For AgPt (R-3m), we search for the share of Ag replaced by Li that gives a lattice parameter c of 14.22 Å, within 0.01 Å. Each run uses r2SCAN in VASP. We can run the calculations only at 0, 6.25, 12.5 and 25 %.

Starting at 6.25 %, we obtain 14.16 Å. This is too low, and one run does not show which way to go, so we try 25 % next. It gives 13.96 Å. A straight line through the last two runs reaches the target at about 0.6 %. The nearest available setting is 0 %, which gives 14.22 Å. The result falls within the tolerance, and we stop after three runs.